The task is to pick, from 11 crystals of space group P31m, a crystal with a shear modulus of 38.7 GPa within 1.0 GPa. We calculate the shear modulus with PBEsol in GPAW, one candidate at a time. The table below lists the formation energy of each candidate, taken from earlier calculations.

```
candidate   formation energy (eV/atom)
Al3GaB2As6                     -0.1318
Cd6SeS5                        -0.6276
Si9GeSn2                        0.0976
Si5GeSn3C9                      0.2807
AlGa2Ag3S6                     -0.5305
Al2GaAg3S6                     -0.6325
Ga6SbAs5                       -0.2604
Zn6TeS5                        -0.7312
Al6SbAs3P2                     -0.4136
Al3Ga2BAs6                     -0.2619
Si6Ge5C                         0.0929
```

For crystals of space group P31m, a higher formation energy mostly goes with a higher shear modulus, as earlier results show. We use this to choose among the candidates.

For Si6Ge5C, the first candidate, the result is 64.0 GPa. The value lies above the target, so the next candidate should have a lower formation energy. We choose Al3GaB2As6 (-0.1318 eV/atom) and obtain 51.8 GPa. A linear estimate from the last two results suggests a formation energy near -0.3731 eV/atom. The closest remaining candidate is Al6SbAs3P2, at -0.4136 eV/atom, which yields 37.7 GPa. This is the crystal that was sought, so the search ends here.